Calculations with LDA (SIESTA 5.4.2) are used to find the thickness of a film with (110) faces that brings the electron affinity of CdSe (zinc blende) to 4.28 eV, within 0.03 eV. Calculations are available only at the following settings: 4.3, 6.5, 8.6 and 10.8 Å.

At 10.8 Å, the initial calculation yields 4.62 eV. With the first result, obtained at the end of the range, exceeding the target, the remaining candidates all lie on one side. 8.6 Å follows and yields 4.54 eV. The step went the right way but fell short. A run further on, at 6.5 Å, yields 4.30 eV. As this is within tolerance of the target value, no further runs are needed.